### The share of Mo replaced by Nb that gives Mo (bcc) a chosen bulk modulus

At what share of Mo replaced by Nb does the bulk modulus of Mo (bcc) come to 259 GPa, within a tolerance of 5 GPa? Calculations with PBEsol in VASP 6.6.1 are used to find out. For this question the available runs cover 0, 25, 50, 75 and 100 % only.

The first run, at 0 %, gives 281 GPa. Too high at the extreme setting, so the next run moves inward. At 50 % the result is 234 GPa. A linear estimate from the last two results puts the target near 23 %, so the next run is at 25 %, the closest setting available, and gives 257 GPa. The result lies within the allowed deviation from the target, so the search ends after three runs.